**A worked search: elastic constant C33 across crystals that contain aluminium**

The task is to find a crystal with an elastic constant C33 of 482.4 GPa among 12 crystals that contain aluminium. A result within 20.0 GPa counts. We run PET-MAD-S 1.6+D3(BJ) in UPET, one candidate at a time.

Before we start, here is the formation energy of each candidate, taken from earlier calculations.

| candidate | structure | formation energy (eV/atom) |
|---|---|---|
| Al2PN | P3m1 | -0.86 |
| Sc2AlN3 | P-3m1 | -2.01 |
| AlSb | wurtzite | -0.22 |
| Al2GaIn2P5 | R3m | -0.50 |
| YSc2Al2N5 | R3m | -1.81 |
| Al5AsP4 | R3m | -0.69 |
| Al2AsP | R3m | -0.65 |
| AlGa4As5 | R3m | -0.47 |
| AlGa4Sb5 | R3m | -0.22 |
| Al2BAsP2 | I-4m2 | -0.33 |
| AlGa4P5 | R3m | -0.56 |
| Al5Sb2P3 | R3m | -0.44 |

We can use a trend seen in crystals that contain aluminium. Those with a higher formation energy mostly have a lower elastic constant C33. We begin with AlGa4As5. Its calculated elastic constant C33 is 138.1 GPa. With the result below the target, the search moved to Sc2AlN3, whose formation energy is lower at -2.01 eV/atom, and obtained 496.3 GPa. So this is the crystal that matches the target of 482.4 GPa. The search ends.